### Looking among silicon vacancies in crystals that contain silicon for one with the wanted defect formation energy

The task is to pick out, from 11 silicon vacancies in crystals that contain silicon, a crystal whose defect formation energy is 3.34 eV within 0.30 eV. Each candidate is calculated in turn with PBEsol, using VASP. For reference, these are the outward shifts of the neighbours of the candidates, known from earlier calculations:

```
candidate  crystal structure                                                                             defect  mean outward shift of neighbours (Å)
ZnSiO3                  C2/m                                                       Si vacancy, cell of 29 atoms                                 0.166
Si3Ge                     C2                                        Si vacancy (next to 4 Si), cell of 23 atoms                                −0.266
SiC                   P6_3mc                                         Si vacancy (site 1 of 2), cell of 31 atoms                                 0.249
TiWSi4                  F222                          Si vacancy (next to 9 Si, 3 Ti and 2 W), cell of 35 atoms                                −0.044
NbWSi4                  Cmmm                          Si vacancy (next to 3 Nb, 5 Si and 2 W), cell of 35 atoms                                 0.009
TiIrSi2               Pmc2_1                         Si vacancy (next to 4 Ir, 2 Si and 3 Ti), cell of 31 atoms                                −0.067
Si5GeC4                   Cm                                         Si vacancy (site 4 of 5), cell of 29 atoms                                 0.329
Ti3NbSi4                Pmmm  Si vacancy (site 1 of 2), +1% biaxial strain in the (001) plane, cell of 31 atoms                                −0.026
Si14GeSn                  Cm                                       Si vacancy (site 10 of 10), cell of 31 atoms                                −0.345
Si10GeSn                  Cm                                        Si vacancy (site 1 of 10), cell of 35 atoms                                −0.317
Si5GeSn2                 R3m                                        Si vacancy (next to 4 Sn), cell of 31 atoms                                −0.325
```

What helps here is that, for silicon vacancies in crystals that contain silicon, earlier results show a larger outward shift of the neighbours mostly going with a higher defect formation energy. I picked candidates on that basis. The first calculation, for the Si vacancy in TiIrSi2, gave 0.69 eV. The result lies below the target. The next candidate was the Si vacancy in ZnSiO3, with a larger outward shift of the neighbours of 0.166 Å, and it gave 12.21 eV. From the two latest results, a straight line suggests an outward shift of the neighbours of roughly −0.013 Å. Among the remaining candidates, the Si vacancy in Ti3NbSi4 is closest with −0.026 Å. Its result was 2.23 eV. A straight line through the last two results puts the target at an outward shift of the neighbours of about −0.005 Å. Of the candidates left, the Si vacancy in NbWSi4 comes nearest, at 0.009 Å, and it gave 3.42 eV. Since that is close enough to 3.34 eV, this crystal is the one the search was meant to find, and the search ends after four runs.